In this exercise, the maximum zone-centre phonon frequency without LO shift of 13 crystals of four elements is calculated candidate by candidate with MACE-MPA-0 in MACE, until one is found at 383 cm⁻¹ within 20 cm⁻¹.

Earlier work has established the volume per atom of all candidates. The values are as follows.

| candidate | volume per atom (Å³) |
|---|---|
| ZnCuSO (Pmmm) | 14.5 |
| Sr2ZrPbO6 (Amm2) | 15.4 |
| BaRu2PbO6 (Imm2) | 13.2 |
| Pt3RuSi2Ge2 (Pm) | 15.6 |
| PdPtSiGe (Pm) | 15.8 |
| Zr2SnPbO6 (P4/mmm) | 14.8 |
| GaIn2BTe6 (P-6m2) | 30.4 |
| Sr2TiMoS6 (I4/m) | 21.6 |
| CdCu2SiO4 (P-3m1) | 12.1 |
| Ca2Hf3PbO9 (P4/mmm) | 14.0 |
| TaNb2CN2 (C2/m) | 11.1 |
| Bi4SbBrO4 (C2/m) | 20.5 |
| Ti2TaNbO8 (Pnc2) | 11.3 |

The choice is guided by a tendency seen in earlier results for crystals of four elements: a larger volume per atom mostly goes with a lower maximum zone-centre phonon frequency without LO shift. For Ca2Hf3PbO9, the first candidate, the maximum zone-centre phonon frequency without LO shift is found to be 850 cm⁻¹. The result exceeds the target. We therefore turn to GaIn2BTe6, whose volume per atom is larger at 30.4 Å³, and obtain 377 cm⁻¹. This crystal is therefore the one sought, and the search ends here.